### Screening crystals that contain magnesium by elastic constant C12

Candidates from a set of 10 crystals that contain magnesium are calculated one at a time with MACE-MPA-0+D3(BJ) in MACE 0.3.16, until one shows an elastic constant C12 of 34.6 GPa within 3.0 GPa.

Earlier calculations report the formation energy of all candidates, and the table below summarises these values.

```
candidate,structure,formation energy (eV/atom)
Mg2TiSnO6,R3,-2.732
MgZnCd2Te4,P3m1,-0.462
MgZn2CdO4,R3m,-1.753
Mg3Cd3Se5S,P3m1,-0.935
MgZnCdTe3,P3m1,-0.499
MgZn5O6,P31m,-1.789
Cs2MgS2O6,R-3m,-2.009
Mg2Hg4Te3Se3,P3m1,-0.416
CaMgPCl,R3m,-1.500
MgZnCd2S4,P3m1,-0.914
```

Among crystals that contain magnesium, a higher formation energy mostly goes with a lower elastic constant C12 in earlier results. We use this trend to choose the next candidate.

A first calculation for CaMgPCl gives 42.1 GPa. Since the result is too high, the next candidate has a higher formation energy. For Mg3Cd3Se5S (-0.935 eV/atom), we obtain 42.5 GPa. The calculation for Mg3Cd3Se5S runs against the rule of thumb and moves away from the target, so factors besides formation energy play a role. We continue. Being above the target, this points to a crystal with a higher formation energy, and MgZnCd2S4, at -0.914 eV/atom, yields 52.0 GPa. With MgZnCd2S4, the result moves the wrong way, against the rule of thumb. This means formation energy does not account for everything, and we go on with the search. To bring the value down, we select MgZnCdTe3, whose formation energy of -0.499 eV/atom is higher, and obtain 34.2 GPa. This crystal therefore matches the target of 34.6 GPa, and the search stops after four runs.